## Density across crystals of space group Pmn2_1: a targeted search

Target: a density of 6.04 g/cm³ ± 0.10 g/cm³. Candidates: 11 crystals of space group Pmn2_1. Method: rev-vdW-DF2, VASP 6.6.1, one candidate per run. For each candidate the mean atomic mass is known in advance. The table gives these values.

```
candidate  mean atomic mass (u)
HgZnTe2                   130.3
MoSeO6                     33.9
PbO                       111.6
GeSnPCl                    64.4
SnPbTe2                   145.3
Mo2TeS3                    69.3
GeSnPI                     87.3
HgSnTeS                   119.7
CdPbTe2                   143.7
ZrI2                      115.0
ZnSnTe2                   109.8
```

Within crystals of space group Pmn2_1, the mean atomic mass and the density have so far tended to rise together, those with a higher mean atomic mass mostly having a higher density. This informs the selection. The first candidate is SnPbTe2, and its density comes out at 7.19 g/cm³. This is too high, so a crystal with a lower mean atomic mass is taken next: ZrI2, with 115.0 u. It gives 6.01 g/cm³. The result matches the target of 6.04 g/cm³, so this crystal is the one looked for, found after two runs.